Among 12 crystals that contain sulfur, we looked for a crystal with a maximum zone-centre phonon frequency without LO shift of 183 cm⁻¹, within 5 cm⁻¹. Each candidate was calculated separately with PBEsol in VASP.

We started from the mean nearest-neighbour distance of the candidates, which earlier calculations had already provided, as given below.

```
candidate          mean nearest-neighbour distance (Å)
ZnHg2S3 (I-4m2)                                   2.44
Sn2SeS (R-3m)                                     2.90
CuAsS (Pnma)                                      2.26
MgCd4Se4S (Imm2)                                  2.58
NiAsS (P2_13)                                     2.31
InTlS2 (R-3m)                                     2.77
ZnPbS2 (Pmmn)                                     2.55
BaHgS2 (R-3m)                                     2.52
MgZn2Cd3S6 (P3m1)                                 2.41
NiSbS (P2_13)                                     2.40
Zn3TeS2 (P3m1)                                    2.36
Au2S (Pn-3m)                                      2.27
```

We used a trend seen in earlier results for crystals that contain sulfur: a larger mean nearest-neighbour distance mostly went with a lower maximum zone-centre phonon frequency without LO shift.

1. We started with ZnPbS2, which gave 278 cm⁻¹.
2. That was too high, so a crystal with a larger mean nearest-neighbour distance came next: InTlS2, whose mean nearest-neighbour distance was 2.77 Å. It gave 268 cm⁻¹.
3. The result was above the target, and we moved to a larger mean nearest-neighbour distance with Sn2SeS (2.90 Å), which gave 181 cm⁻¹.

This was the crystal in question, found after three runs.